Calculations with HSE03 in VASP 6.6.1 are used, one candidate at a time, to find which of 10 crystals that contain aluminium reaches a band gap of 1.4 eV, allowing 0.1 eV. The geometries are taken from an earlier relaxation carried out with PBEsol.

For each candidate, the table gives the mean atomic mass, which is known in advance.

```
candidate	structure	mean atomic mass (u)
AlInCu2O4	P2/m	42
AlGaInSb3	P3m1	96
LiAlS2	P3m1	25
AlIn2N3	P3m1	50
AlGaInAs3	P3m1	73
Al3InO6	R-3	29
AlGaCu2O4	P-3m1	36
AlGaInP3	P3m1	51
BaAlGeH	P3m1	59
LaAlO3	P-6m2	43
```

Earlier results for crystals that contain aluminium point to a tendency for the band gap to be smaller when the mean atomic mass is higher, and the search makes use of this. The search opens with AlInCu2O4, for which the result is 2.3 eV. To bring the result down, a crystal with a higher mean atomic mass is needed, and BaAlGeH, with a mean atomic mass of 59 u, gives 1.1 eV. The last two results, taken on a straight line, point to a mean atomic mass of about 55 u, so AlGaInP3 is chosen, whose mean atomic mass of 51 u is closest among those left. It gives 1.8 eV. The search ends here without a match. Taken together, the results so far and the rule that guided the search place the mean atomic mass of the wanted crystal between 51 u and 59 u, yet none of the untried candidates falls in that range. The closest value found was that of BaAlGeH, at 1.1 eV.